The strain along [1-100] under uniaxial stress at which Al2Ga2InN5 (R3m) attains a prescribed density

The strain along [1-100] under uniaxial stress is varied until the density of Al2Ga2InN5 (R3m) lies within 0.008 g/cm³ of 5.323 g/cm³. The density is obtained with MACE-MPA-0+D3(BJ) in MACE 0.3.16. Only the settings -1.5, 0, +1.5 and +3 % are available for calculation.

Run 1 is at 0 % and gives 5.346 g/cm³. The search has so far given a value that is too high. We used the fact that stretching a crystal usually lowers its density to choose the next setting. That setting is +1.5 %. The result is 5.308 g/cm³. The search ends without a setting that meets the tolerance. The two neighbouring settings 0 % and +1.5 % bracket the target of 5.323 g/cm³. Their results both lie outside the tolerance. The closest result is 5.308 g/cm³, obtained with +1.5 %. Interpolating linearly between them gives about +0.9 %.